Screening crystals of space group I-42d by band gap

Here we search among 9 crystals of space group I-42d for one with a band gap of 1.0 eV, within 0.1 eV. Each candidate is calculated in turn with r2SCAN in the unnamed plane-wave code. The table below lists the known mean atomic mass of each candidate.

```
candidate  mean atomic mass (u)
ZnGeAs2                      72
Ge2SnN4                      46
SnSe2                        92
SnO2                         50
In2BiAs                     128
CdPbAs2                     117
SnS2                         61
LiGaTe2                      83
CdGeP2                       62
```

Within crystals of space group I-42d, earlier results show the mean atomic masses and band gaps mostly moving in opposite directions, with a higher mean atomic mass usually meaning a smaller band gap. This is what guides our choice.

SnS2 goes first, with a band gap of 2.3 eV. Too high, so we move to a higher mean atomic mass and try SnSe2 (92 u). Its result is 1.7 eV. A linear estimate from the last two results places the target near a mean atomic mass of 128 u. The closest remaining candidate is In2BiAs, at 128 u, which gives 0.0 eV. The result is below the target, so we pick a crystal with a lower mean atomic mass. CdPbAs2, at 117 u, gives 0.0 eV. No untried candidate has a mean atomic mass between 92 u and 117 u, which is where the results so far and the search rule place the wanted crystal. The search therefore closes here, after four runs, with SnSe2's 1.7 eV as the closest result.